Locating a given surface energy among films that contain cadmium

The aim is to identify, among 10 films that contain cadmium, a crystal whose surface energy is 1.484 J/m² to within 0.060 J/m². Candidates are calculated one after another with SevenNet-0 using SevenNet.

Values of mean nearest-neighbour distance from earlier calculations are available for all candidates and are shown here.

| candidate | crystal structure | film | mean nearest-neighbour distance (Å) |
|---|---|---|---|
| CdSiN2(010) | Pna2_1 | 13.3 Å | 1.8634 |
| Mg2ZnCdO4(11-20) | R-3m | 7.7 Å | 2.0959 |
| SrCd(110) | CsCl type | 14.0 Å | 3.4372 |
| Tl2CdSnTe4(100) | I-42m | 8.7 Å | 3.0001 |
| HgCdTe2(110) | Pmc2_1 | 8.0 Å | 2.7930 |
| ScCd3(0001) | P6_3/mmc | 9.8 Å | 3.0733 |
| CdO(11-20) | wurtzite | 3.6 Å | 2.2359 |
| ZnCd2Te3(100) | Imm2 | 4.5 Å | 2.6753 |
| CdSiSbN(11-20) | P3m1 | 7.8 Å | 2.0196 |
| MgCdSeS(11-20) | P3m1 | 8.4 Å | 2.4941 |

Among films that contain cadmium, a larger mean nearest-neighbour distance has mostly gone with a lower surface energy in earlier results, and the search uses this as a guide. Calculated first, MgCdSeS(11-20) has a surface energy of 0.354 J/m². Since the result is below target, CdSiN2(010) is chosen for its smaller mean nearest-neighbour distance of 1.8634 Å. It gives 1.505 J/m². This crystal is the one that was sought, and the search ends here.